Finding the pressure at which KIn2AgSe4 (I-4) reaches a target density

At which pressure does the density of KIn2AgSe4 (I-4) reach 5.52 g/cm³, within 0.08 g/cm³? This section answers the question with PBE calculations in the unnamed code. Calculations are available only at 0, 2, 4 and 8 GPa.

The search starts at 0 GPa, where the result is 4.47 g/cm³. It is known that pressure raises the density. Given a result that is too low, the search continued with 2 GPa, which gave 5.07 g/cm³. A linear estimate from the last two runs places the target near 3.5 GPa. The closest setting that can be used is 4 GPa, and it yields 5.48 g/cm³. This meets the target 5.52 g/cm³ within the tolerance, and no further run is needed.